# Adjustment of biaxial strain in the (110) plane to set the volume per atom of YClO (P4/nmm)

At which biaxial strain in the (110) plane does the volume per atom of YClO (P4/nmm) come to 17.6 Å³, within 0.1 Å³? Runs with PBE in VASP 6.6.1 were made to find out. The set of settings was fixed in advance at 0, +1.5, +3 and +4.5 %, so runs could be made at these values only.

At 0 %, the first run gave 17.2 Å³. With the value so far too low, the search moved to the side indicated by the physics, because stretching a crystal usually gives it more volume. The run at +1.5 % gave 17.6 Å³. This was within the tolerance, and the search ended after two runs.